This search looks among 15 crystals of space group Pmmn for one whose Young's modulus is 393.92 GPa within 10.00 GPa, calculating candidates one by one with PET-OMat-S in UPET 0.3.1. The table below gives the formation energy of each candidate, taken from earlier calculations.

| candidate | formation energy (eV/atom) |
|---|---|
| ZrHfNbCN2 | -1.31 |
| HfNbN2 | -1.43 |
| TiNiSi2 | -0.49 |
| Ni3Ru | 0.11 |
| Ni3Pd | 0.05 |
| Cu3Ag | 0.08 |
| ZrTiC2 | -0.83 |
| SrLaPd4Ge4 | -0.78 |
| NiPd | 0.03 |
| WMoSi4 | -0.41 |
| TiNbSiGe | -0.41 |
| HfVNi4 | -0.32 |
| VNi4Mo | -0.16 |
| Sc4GaInN6 | -1.23 |
| ScZrN2 | -1.93 |

The choice of candidates was guided by earlier results for crystals of space group Pmmn, in which a higher formation energy mostly came with a lower Young's modulus.

The first calculation, for HfVNi4, yields 159.71 GPa. Since the result lies below the target, we turn to a crystal with a lower formation energy, namely ZrHfNbCN2 (-1.31 eV/atom), which yields 369.75 GPa. Following a linear estimate of about -1.42 eV/atom for the formation energy, we choose HfNbN2, the closest remaining candidate at -1.43 eV/atom, and obtain 397.38 GPa. Since this result lies within the tolerance, the crystal is the one sought, and no further candidates were needed.